Search over strain along [001] under uniaxial stress for SiGe3 (P-4m2). Target density: 4.573 g/cm³ within 0.005 g/cm³. Each run is an r2SCAN calculation in GPAW 26.7.0. Calculations can be done for 0, +1.5, +3 and +4.5 % and for no other settings.

Run 1, at +4.5 %: 4.503 g/cm³. The value so far is too low. It is known that stretching a crystal usually lowers its density. So the next setting is +3 %. It gives 4.539 g/cm³.

By a straight line through the last two results, the target lies near +1.6 %. +1.5 % is the closest setting available. It yields 4.574 g/cm³. The target was 4.573 g/cm³. This result is within the tolerance. No further runs are needed.